# Looking through crystals that contain germanium for a set value of effective electron mass

Aim: find among 13 crystals that contain germanium one whose effective electron mass is 0.39 mₑ, within 0.01 mₑ. Candidates are run one by one with LDA in CP2K. These runs used structures relaxed previously with rev-vdW-DF2. Values of band gap already calculated for the candidates:

```
candidate    structure  band gap (eV)
GeSb2Te2S2         R3m          0.467
GeSn3O4             Cm          1.271
ScGe2SbTe5        P3m1          0.380
GeSnO2            Aem2          1.423
Ge4Se3S         Pmc2_1          0.682
MgGeO2          P4/nmm          1.317
Ge7SnSe8            Cm          0.583
Sc2GeSb2Se7      P-3m1          0.350
MgGeSn4O6         P4mm          0.710
GePbO2              Cm          1.382
Ge8Te4Se3S          Pm          0.310
GeO             Cmc2_1          1.713
MgGeO2            C2/m          2.116
```

As a guide: in earlier results for crystals that contain germanium, a larger band gap usually came with a larger effective electron mass.

First up is GeSb2Te2S2, which gives 0.17 mₑ.

The value falls short, so we pick GeO, with a larger band gap of 1.713 eV. Result: 0.37 mₑ.

Below target, hence a candidate with a larger band gap: MgGeO2 (C2/m), with 2.116 eV, giving 0.51 mₑ.

No match found over three runs. The search rule, taken with the results to date, points to a band gap between 1.713 eV and 2.116 eV for the crystal we are after. None of the candidates not yet tried lies in that interval. The closest was GeO, at 0.37 mₑ.